Aim: find which of 10 films that contain oxygen reaches an electron affinity of 3.21 eV, give or take 0.10 eV. Method HSE06@PBE, program GPAW, one crystal at a time. I did not relax the structures with the method used for these numbers. They were relaxed with PBE first.

Earlier calculations give the following band gap for the candidates:

```
candidate,crystal structure,film,band gap (eV)
Ta2O5(100),Cmmm,3.9 Å,4.8
Ag2CO3(001),P2_1/m,15.0 Å,2.1
ZrHfO4(010),Pc,15.2 Å,5.2
LiAlO2(11-20),R-3m,7.1 Å,4.9
LaOF(110),half-Heusler,6.1 Å,4.8
LiTaO3(11-20),R3c,5.2 Å,5.6
HfGeO4(100),I-4m2,3.9 Å,4.8
SiGeO4(100),Cmmm,9.2 Å,4.2
ZrGeO4(001),I4_1/a,10.7 Å,5.6
SnSiO4(100),P-42_1m,6.8 Å,3.7
```

My choice follows earlier results for films that contain oxygen, in which a larger band gap mostly came with a smaller electron affinity.

Run 1 is SiGeO4(100), giving 4.99 eV. Too high, so next a crystal with a larger band gap: LiTaO3(11-20), at 5.6 eV. It gives 1.94 eV. The linear estimate from the last two results is a band gap of roughly 5.0 eV. The closest remaining candidate is LiAlO2(11-20), at 4.9 eV. Result: 2.11 eV. Below target, so I go to Ta2O5(100), with a smaller band gap of 4.8 eV, and get 3.20 eV. That is the one. I stop here.